The question is at which pressure the lattice parameter a of In4As3P (R3m) reaches 4.188 Å, within 0.004 Å. I answered it with PBEsol calculations in VASP. Runs are limited to 0, 1, 2 and 4 GPa, and no other settings are available.

At 1 GPa, the first calculation comes out at 4.248 Å. The current value is too high, and pressure usually shortens the lattice parameters. That makes 2 GPa the sensible next step. It gave 4.226 Å.

The linear estimate from the last two runs is about 3.7 GPa. I used the nearest available setting, 4 GPa, and got 4.187 Å. This one is inside the tolerance, which ends the search.